**A search of crystals that contain silver for a given elastic constant C12**

We seek, among 16 crystals that contain silver, a crystal whose elastic constant C12 is 36 GPa to within 5 GPa. Each candidate is calculated in turn using PET-MAD-S 1.6 in UPET. For each candidate, the formation energy from earlier calculations is:

```
candidate            formation energy (eV/atom)
CuAgBr2 (R3m)                             -0.45
Sc3AgN (Pm-3m)                            -1.07
HfBeAg2S4 (I-42m)                         -0.91
CuAgPdBi (F-43m)                           0.12
BaAlAgH6 (F-43m)                          -0.20
La2MgCdAg4 (P4/mmm)                       -0.28
CaAg4SbP (R3m)                            -0.30
AgAuPdSn2 (P3m1)                          -0.10
Li4AgBr5 (R-3m)                           -1.58
SrAgN (P4_2/mmc)                          -0.34
Al5AgWMo (P4/mmm)                         -0.07
TiAlAgPd (F-43m)                          -0.28
AlGaAg2Te4 (I-4)                          -0.40
Cu2AgSbSe4 (I-42m)                        -0.20
Rb2AgBiCl6 (P4/mmm)                       -1.49
AlGaAg2Se4 (I-4)                          -0.64
```

Among crystals that contain silver, a higher formation energy mostly goes with a higher elastic constant C12, according to earlier results. The search uses this rule.

We begin with BaAlAgH6 and obtain 49 GPa. This result is too high. A crystal with a lower formation energy is tried next. That is AlGaAg2Te4, with a formation energy of -0.40 eV/atom. It gives 40 GPa. The condition is satisfied, and the search is complete after two runs.